In search of the right biaxial strain in the (001) plane: the density of AlIn6P7 (I-4m2)

For AlIn6P7 (I-4m2), I searched for the biaxial strain in the (001) plane that sets its density to 4.541 g/cm³, within 0.007 g/cm³, using LDA in VASP 6.6.1. The settings available to me were limited to 0, +1.5, +3 and +4.5 %.

At 0 %, the result is 4.595 g/cm³. So far the value was too high. It is well established that stretching a crystal usually lowers its density, so the next setting to try was +3 %, and it gave 4.488 g/cm³.

By a straight line through the last two points, the target should lie around +1.5 %. At +1.5 %, the nearest setting, the result is 4.538 g/cm³. That is close enough to the target of 4.541 g/cm³, so the search ends after three runs.